Which biaxial strain in the (0001) plane gives Ga3InSe3S (P3m1) an in-plane stress of -2.20 GPa, within 0.30 GPa? Calculations with PBE+D3(BJ) in the unnamed code settle this. We pick the answer from -2.4, -1.2, +1.2 and +2.4 %, because those are the only settings we can run.

We start at +2.4 % and get 2.27 GPa.

So far the result is too high. We know that more stretching needs more tensile stress, so the next run uses +1.2 % and gives 1.20 GPa.

The linear estimate from the last two runs points to about -2.6 %, so we run the nearest setting, -2.4 %, and get -2.80 GPa.

The target lies between the results at -2.4 % and +1.2 %, so we try -1.2 %, which lies between them. It gives -1.33 GPa.

We find no setting that hits -2.20 GPa. The results for -2.4 % and -1.2 % sit on either side of it, both outside the tolerance. Of the two, -2.4 % is closer, with -2.80 GPa. A straight line through both results crosses -2.20 GPa near -1.9 %.